The search covers 9 crystals that contain potassium. Maximum atomic spin moment is calculated successively with PBE in Quantum ESPRESSO 7.5 until a value within 0.20 μB of 2.48 μB is found.

The table lists the mean nearest-neighbour distance of every candidate, taken from earlier calculations.

```
candidate          mean nearest-neighbour distance (Å)
KLaRu2O6 (P4/mmm)                                2.118
KCuBi2O6 (R32)                                   2.100
Rb2KCrF6 (Fm-3m)                                 2.246
RbKMn2F6 (Fm-3m)                                 2.315
KNiP3O9 (R3)                                     1.661
KRuO4 (I4_1/a)                                   1.926
K4MnPtF12 (R-3m)                                 2.135
K3Fe2Cl7 (I4/mmm)                                2.662
K3Mn2Cl7 (I4/mmm)                                2.699
```

Earlier results for crystals that contain potassium show that those with a larger mean nearest-neighbour distance mostly have a larger maximum atomic spin moment. This guides the choice of candidates.

For RbKMn2F6, the first candidate, the calculation gives 4.21 μB. Above target. A candidate with a smaller mean nearest-neighbour distance is taken: KCuBi2O6, mean nearest-neighbour distance = 2.100 Å, giving 0.12 μB. Linear estimate from the last two results: mean nearest-neighbour distance ≈ 2.224 Å. Nearest remaining candidate: Rb2KCrF6 (2.246 Å), result 2.39 μB. The result matches 2.48 μB, so this crystal is the one sought. The search ends after three runs.